The task is to find, among 8 crystals that contain tungsten, one with a static permittivity of 22.9 within 0.8. Each candidate is calculated in turn with PBE in VASP.

Known minimum direct gaps of the candidates, from earlier calculations, are listed below.

| candidate | structure | minimum direct gap (eV) |
|---|---|---|
| MgZnW2O8 | P2 | 3.117 |
| La2WO6 | R-3 | 3.104 |
| Ba2CaWO6 | I4/m | 2.912 |
| WN2 | P6_3/mmc | 1.701 |
| Li6WO6 | R-3 | 3.358 |
| LiNbWO6 | R3 | 2.837 |
| CsLiWO4 | I-4 | 4.706 |
| ZrWN2O2 | Pc | 1.334 |

To choose the next candidate, use the trend seen earlier for crystals that contain tungsten: those with a larger minimum direct gap mostly have a lower static permittivity.

Candidate one, MgZnW2O8, has a static permittivity of 17.1. That is too low, so a crystal with a smaller minimum direct gap comes next: LiNbWO6, with a minimum direct gap of 2.837 eV. It gives 44.0. From the last two results, a linear estimate points to a minimum direct gap of about 3.057 eV. Of the remaining crystals, La2WO6, at 3.104 eV, is nearest. It gives 19.1. By a linear estimate from the last two results, the target lies at a minimum direct gap near 3.063 eV. Closest among the rest is Ba2CaWO6, at 2.912 eV, which gives 29.1. Result: no crystal found. From the results so far and the rule that guided the search, the wanted crystal should have a minimum direct gap between 2.912 eV and 3.104 eV, yet none of the untried candidates falls in that range. The closest result was that of La2WO6, with 19.1.